### The elastic constant C33 across crystals of space group I-4 and the search for a desired value

Which of 11 crystals of space group I-4 attains an elastic constant C33 of 57 GPa, within a tolerance of 7 GPa? Candidates are calculated in turn, at the MACE-MPA-0 level in MACE 0.3.16. The formation energy of every candidate is already known from previous calculations. The values are as follows.

```
candidate   formation energy (eV/atom)
ZrHfTiGeO8                       -3.06
Cd4SiGeO8                        -1.73
AlGa4P5                          -0.47
CdCuAgSiS4                       -0.48
ZnCdSn2Sb4                       -0.04
LaScTa2O8                        -3.30
Al2AsPO8                         -2.50
LaHf2TaO8                        -3.47
AlGa4Sb5                         -0.17
AlGaAg2S4                        -0.65
AgSiBO4                          -2.18
```

The choice is guided by earlier results for crystals of space group I-4, in which the elastic constant C33 is mostly lower where the formation energy is higher.

Starting with ZrHfTiGeO8, one obtains an elastic constant C33 of 282 GPa.

The next candidate, ZnCdSn2Sb4, has a higher formation energy, namely -0.04 eV/atom, since the last result was too high. Its value is 55 GPa.

This is the crystal that was looked for, and no further candidates need be examined.